**Targeting a given elastic constant C44 within crystals of space group P-3m1**

Calculations with PET-OMat-S in UPET were performed for one candidate at a time, to identify which of 8 crystals of space group P-3m1 has an elastic constant C44 of 54 GPa within 7 GPa.

Values of the formation energy from earlier calculations are collected below for all candidates.

| candidate | formation energy (eV/atom) |
|---|---|
| Hf2TiC3 | -0.9241 |
| TiNb2CN2 | -1.0812 |
| ZnFe2HgSb4 | 0.0839 |
| Co2NiPt3 | 0.0395 |
| Sc2AlN3 | -1.6717 |
| CdAuSn2 | -0.0972 |
| Zr2MoN3 | -1.2726 |
| Ta4V6GaSi | -0.2551 |

For crystals of space group P-3m1, earlier results indicate that the elastic constant C44 tends to be lower when the formation energy is higher. This was used to select the next candidate. First, Co2NiPt3 was calculated. The result is 0 GPa. Since the value falls short of the target, Ta4V6GaSi was taken next because of its lower formation energy of -0.2551 eV/atom. The result is 80 GPa. A straight line through the last two results puts the target at a formation energy of about -0.1594 eV/atom. Of the remaining candidates, CdAuSn2 (-0.0972 eV/atom) comes nearest and gives 7 GPa. The search was stopped after three runs. According to the results so far and the rule used to select candidates, the sought crystal should have a formation energy in the range -0.2551 eV/atom to -0.0972 eV/atom. No untried candidate lies in this range, and the closest value obtained was 80 GPa, for Ta4V6GaSi.